Using Quantum ESPRESSO 7.5 and PBEsol, the density is calculated for candidates from a set of 10 crystals that contain arsenic, one at a time, until a value within 0.20 g/cm³ of 7.11 g/cm³ is found. For guidance, the previously known mean atomic mass of each candidate is listed.

\begin{tabular}{lrr}
\hline
candidate & structure & mean atomic mass (u) \\
\hline
SrNi2As2 & P4/nmm & 71.0 \\
GaBAsP & P3m1 & 46.6 \\
TiWAs2 & Imm2 & 95.4 \\
MnCoAs & P4/nmm & 62.9 \\
CaFe2As2 & I4/mmm & 60.3 \\
Mo2AsPO & P2/m & 62.8 \\
SrHg2As2 & I4/mmm & 127.7 \\
KMg4As2P & P4/mmm & 39.6 \\
Ca2AsCl & P3m1 & 47.6 \\
Al5GaAs2N4 & P31m & 34.2 \\
\hline
\end{tabular}

For crystals that contain arsenic, earlier results indicate that mean atomic mass and density mostly rise together: a higher mean atomic mass goes with a higher density. This relation is used to select candidates.

1. Starting with TiWAs2, the calculation yields a density of 9.84 g/cm³.
2. To lower the result, Mo2AsPO is chosen, whose mean atomic mass is lower (62.8 u). Its value is 6.18 g/cm³.
3. The two most recent results, on a straight line, reach the target at a mean atomic mass of approximately 71.1 u. Calculated next: SrNi2As2 (71.0 u), with 7.01 g/cm³.

This crystal is the one sought, and the search ends.